Candidates from films with (11-20) faces with a prescribed ionisation energy

Which of 14 films with (11-20) faces has an ionisation energy of 2.5 eV within 0.1 eV? To answer this, candidates were calculated one after another using HSE06@PBE as implemented in GPAW. Structural relaxation had been carried out with PBEsol before the present calculations.

The band gap of each candidate, as known from earlier calculations, is listed in the table below.

\begin{tabular}{lrrr}
\hline
candidate & crystal structure & film & band gap (eV) \\
\hline
GaInN2(11-20) & P3m1 & 10.1 Å & 1.6 \\
Mg2Zn2Se3O(11-20) & – & 8 Å, O at the surface & 3.2 \\
SrCaF4(11-20) & R-3m & 4.0 Å & 7.9 \\
AlGaInAs3(11-20) & P3m1 & 8.2 Å & 1.7 \\
K4ZnP2(11-20) & R-3m & 5.6 Å & 1.1 \\
NaYSO(11-20) & P3m1 & 6.4 Å & 3.7 \\
Mg2AsI(11-20) & R3m & 6.6 Å & 2.1 \\
LiInS2(11-20) & R3m & 3.8 Å & 4.0 \\
SrBiSbO6(11-20) & P312 & 5.4 Å & 3.0 \\
AlBAsN(11-20) & R3m & 9.8 Å & 1.4 \\
Si3Ge(11-20) & R3m & 7.8 Å, H-capped & 1.8 \\
Al2GaInP4(11-20) & P3m1 & 3.9 Å & 2.8 \\
La2SeO2(11-20) & P-3m1 & 4.0 Å & 3.5 \\
SnC(11-20) & wurtzite & 3.5 Å, H-capped & 4.6 \\
\hline
\end{tabular}

Previous results for films with (11-20) faces show a general tendency for the ionisation energy to be higher when the band gap is larger, and candidates were chosen with this in mind.

The first calculation, for AlGaInAs3(11-20), yields an ionisation energy of 5.5 eV. This is too high, so a crystal with a smaller band gap was chosen next: K4ZnP2(11-20), with a band gap of 1.1 eV. It gives 2.5 eV. The search thus ends with this crystal, whose value agrees with the target of 2.5 eV within the tolerance.